**Setting the shear strain between [001] and [110] for a given mean nearest-neighbour distance of SnO2 (rutile)**

The question is at which shear strain between [001] and [110] the mean nearest-neighbour distance of SnO2 (rutile) reaches 2.0608 Å, within 0.0005 Å. It is answered by MS2 calculations in VASP 6.6.1. No settings other than 0, +1.5, +3 and +4.5 % are accessible for the runs.

The search is started at 0 %, where 2.0626 Å results.

Too high a value was returned by the first run, made at an extreme setting. This left settings on a single side, of which +1.5 % was taken next. It gave 2.0610 Å. The result lies close enough to the target, and no further runs are needed. In total, two runs were made.